Our aim is a volume per atom of 13.43 Å³ for Al5Co2 (C2/m), within 0.01 Å³. The setting to vary is the biaxial strain in the (100) plane, and each run is a PET-OMAD-S calculation in UPET 0.3.1. Runs can be done at 0, +0.8, +1.6 and +2.4 %, but not at any setting in between or beyond.

The first run, at +0.8 %, gives 13.54 Å³. The value we have is too high, and we know that stretching a crystal usually gives it more volume. That points us to 0 %. This run gives 13.43 Å³. This result is close enough, so no further runs are needed.